Among 12 crystals of space group C2, I wanted one with an effective electron mass of 1.84 mₑ, to within 0.07 mₑ. The effective electron mass was calculated with PBE in GPAW 26.7.0 for one candidate at a time. From earlier calculations I have the band gap for every candidate:

```
candidate    band gap (eV)
BiSbTe3              0.345
Ge4Se5S3             1.797
ScAlSi2O7            4.564
ScInN2               1.176
GaAgSeS              0.496
Nb2S5                0.564
Al2Ga3InAs6          0.528
AgAu3As4O12          1.574
Si2SeS3              2.833
Si2SnCO8             2.961
MgZn3Cd2O6           0.554
ZrSi2O6              5.168
```

In earlier results for crystals of space group C2, the effective electron mass is mostly larger when the band gap is larger. This trend guides the choice. First candidate: MgZn3Cd2O6, with 0.13 mₑ. Below the target, so I went to a larger band gap. ScAlSi2O7 (4.564 eV) gives 1.85 mₑ. This crystal fits the target within the tolerance, and I stopped the search after two runs.